Goal: a band gap of 0.67 eV for WMoSe4 (P-6m2), within 0.01 eV, by adjusting the strain along [0001] under uniaxial stress. All runs use LDA in GPAW. The available settings are -2.25, -1.5, -0.75 and 0 %. I cannot run the calculation at any other value.

Starting at 0 %, I get 0.75 eV. Because the first run, at the end of the range, gave a value that was too high, I could only move in one direction. I chose -0.75 % and obtained 0.71 eV. A linear estimate from the last two runs puts the target near -1.50 %, so I run at -1.5 %, the closest setting available. It gives 0.67 eV. The value is within the tolerance, which completes the search in three runs.